I want to find, among 10 sheets that contain tellurium, one with an electron affinity of 3.922 eV, within 0.040 eV. I compute the candidates one after another with rVV10 in VASP.

From earlier calculations I already have the band gap for every candidate:

```
candidate,form,band gap (eV)
As2Te2S,"parallel, Te over S",0.7
SiBiTe3,3 layers,0.7
HfTiGe2Te8,single layer,0.5
GeBiTe3,2 layers,0.4
WMoTe4,single layer,1.0
YSiTe3,3 layers,0.8
InGeTe3,single layer,0.7
SiTe2,single layer,1.1
Sc4Te5Se,single layer,0.4
PdPtTe4O10,2 layers,0.5
```

Guide for the search: among sheets that contain tellurium, earlier results show that a larger band gap mostly comes with a smaller electron affinity.

I begin with PdPtTe4O10 and obtain an electron affinity of 4.101 eV.

The value is above the target. I move to As2Te2S, whose band gap is larger (0.7 eV), and obtain 4.412 eV.

With As2Te2S, the value moved away from the target. This shows that the band gap is not the only thing that counts. I continue. With the result above the target, I go to a larger band gap and calculate WMoTe4 (1.0 eV). It gives 3.903 eV.

The result is close enough to 3.922 eV, so this crystal is my answer.